# Which of the crystals that contain titanium reaches a target mean nearest-neighbour distance

Among 9 crystals that contain titanium, we look for a mean nearest-neighbour distance of 2.03 Å within 0.01 Å, computing each candidate with PBE in VASP. The following table gives the known mean atomic mass of each candidate:

```
candidate              mean atomic mass (u)
TiWSiC (R3m)                             68
Ti3Co2Ni2Si5 (Pmm2)                      43
Ti3VW2N6 (Amm2)                          54
TiVC2 (P4/mmm)                           31
HfTi5N6 (P-6m2)                          42
HfTiW2O8 (Pmma)                          60
Hf2Ti2AlN3 (P6_3/mmc)                    65
Ti3WSi3Ge (Pm)                           61
TiAlN2 (R3m)                             26
```

For crystals that contain titanium, earlier results link a higher mean atomic mass with a larger mean nearest-neighbour distance in most cases. The next choice relies on this.

We start with Ti3WSi3Ge. The calculation gives 2.63 Å. Since the result is too high, we go to a lower mean atomic mass: TiAlN2, at 26 u, gives 1.93 Å. A straight line through the two latest results points to a mean atomic mass near 31 u. Of the candidates left, TiVC2 (31 u) fits best. It gives 2.11 Å. We end the search after three runs with no crystal found. Applied to the values obtained, the rule that guides the search requires a mean atomic mass between 26 u and 31 u. All untried candidates lie outside this window. The closest value is TiVC2's, 2.11 Å.